At what strain along [1-100] under uniaxial stress is the density of Cd7Se2S5 (R3m) equal to 5.09 g/cm³, within 0.01 g/cm³? We settle this with Stillinger-Weber calculations in LAMMPS 22 Jul 2025. Calculations can be done at -1, 0, +1 and +2 % and at no other settings.

At 0 %, the first result is 5.12 g/cm³. We are too high at the moment. Recall that stretching a crystal usually lowers its density. Following that, we try +1 % next, which gives 5.09 g/cm³. That meets the target, so we stop after two runs.